Find the thickness of a film with (10-10) faces that brings the band gap of HgS (wurtzite) to 0.35 eV within 0.03 eV. Calculations use PBE in GPAW 26.7.0 with local orbitals. Calculations can only be run at the following settings: 3.7, 7.4, 11 and 14.7 Å.

A first calculation at 11 Å yields 0.50 eV. Since the result exceeds the target and one run gives no direction, we next try 7.4 Å and obtain 0.73 eV. The last step went the wrong way, so we go to 14.7 Å, on the other side. It gives 0.34 eV. The result agrees with the target of 0.35 eV within the tolerance, so no further runs are needed.